The question for this entry: at which biaxial strain in the (001) plane does the mean nearest-neighbour distance of In4SbAs3 (Cm) reach 2.7063 Å, within 0.0010 Å? We answer it with PET-OMat-S calculations in UPET 0.3.1. Only -1, 0, +1 and +2 % are available as settings for a run.

A first calculation at +2 % yields 2.7207 Å.

Our last value was too high, and since stretching a crystal usually moves its atoms apart, we know where to look next. The run at +1 % gives 2.7142 Å.

Drawing a straight line through the last two points puts the target near −0.2 %. So we go to 0 %, which gives 2.7059 Å.

That is within the tolerance, so the search ends here.